Which of 12 crystals that contain aluminium has a band gap of 1.463 eV, within 0.200 eV? We calculate the band gap one candidate at a time with LAK in VASP. The crystal structures had been relaxed with PBEsol before these calculations. For every candidate, the mean atomic mass is known beforehand and given below.

```
candidate    structure  mean atomic mass (u)
AlInO3          I4/mcm                 37.96
Al3Cu2Ir          Fmm2                 66.71
AlFeMo            I4mm                 59.59
Al4Bi2SbP        I-42m                 84.83
SrZrAl2O6          R32                 32.88
Al2B2PN3          P3m1                 18.57
AlBN2             P3m1                 16.45
LiAlO2        P4_12_12                 16.48
TiAlCoRh          Pmmm                 59.17
Al2GaF9         P4/mmm                 24.56
Al2InBSb2P2       Pmm2                 60.63
Al2Ga4SbN5          Pm                 43.72
```

In earlier results for crystals that contain aluminium, the mean atomic mass and the band gap mostly moved in opposite directions, with a higher mean atomic mass matching a smaller band gap. This informs which candidate comes next.

Starting with Al2GaF9, we obtain 6.752 eV.

The result exceeds the target. We move to a higher mean atomic mass and take Al3Cu2Ir (66.71 u), which yields 0.000 eV.

The straight line through the last two results reaches the target at a mean atomic mass of about 57.58 u. Next is TiAlCoRh, whose mean atomic mass of 59.17 u is nearest, and the result is 0.000 eV.

The value is short of the target, so we pick Al2Ga4SbN5, whose mean atomic mass is lower at 43.72 u. The calculation gives 0.000 eV.

Too low. The next choice is SrZrAl2O6, whose mean atomic mass of 32.88 u is lower, and its result is 4.117 eV.

A linear estimate from the last two results gives a mean atomic mass of about 39.87 u. The closest remaining candidate is AlInO3, at 37.96 u, which yields 1.556 eV.

That meets the target of 1.463 eV within the tolerance. The search ends here, after six runs.